Crystals of space group Pa-3 screened by mean nearest-neighbour distance

Question: which of the 11 crystals of space group Pa-3 has a mean nearest-neighbour distance of 2.5163 Å, within 0.0400 Å? The mean nearest-neighbour distance is calculated with PET-MAD-S 1.6 in UPET, one candidate at a time. Each candidate, with its mean atomic mass, which is already known:

| candidate | mean atomic mass (u) |
|---|---|
| NiS2 | 41 |
| NbAs2 | 81 |
| MgO2 | 19 |
| AuSb2 | 147 |
| ZnSe2 | 74 |
| NiP2 | 40 |
| HgS2 | 88 |
| CdSe2 | 90 |
| AlHO2 | 15 |
| AlSb | 74 |
| HgSe2 | 120 |

In earlier results for crystals of space group Pa-3, the mean nearest-neighbour distance is mostly larger where the mean atomic mass is higher. This is used to select among the candidates. The first candidate is HgS2. Its mean nearest-neighbour distance: 2.2932 Å. The result falls short of the target. Next: HgSe2, whose mean atomic mass is higher (120 u). Result: 2.5246 Å. This crystal is the one sought, and the search ends.